Question: at what biaxial strain in the (0001) plane is the minimum direct gap of BaAlSiH (P3m1) equal to 1.299 eV, within 0.007 eV? Method: PBEsol calculations with Quantum ESPRESSO 7.5. The choice is limited to -2.4, -1.6, -0.8 and 0 %, the only settings at which runs can be made.

We start at 0 % and get 1.206 eV. The first result, taken at an end of the range, was too low. That leaves settings on one side only, so we go on with −0.8 %, which yields 1.246 eV. Draw a straight line through the last two results: it hits the target near −1.86 %. The nearest setting we can use is −1.6 %, and it gives 1.284 eV. That step went the right way but not far enough, so we go on to −2.4 %. It gives 1.317 eV. Here the search ends without a match. The results for −2.4 % and −1.6 % bracket 1.299 eV, but neither is close enough. The best available is −1.6 %, giving 1.284 eV. Straight-line interpolation puts the target at about −1.96 %.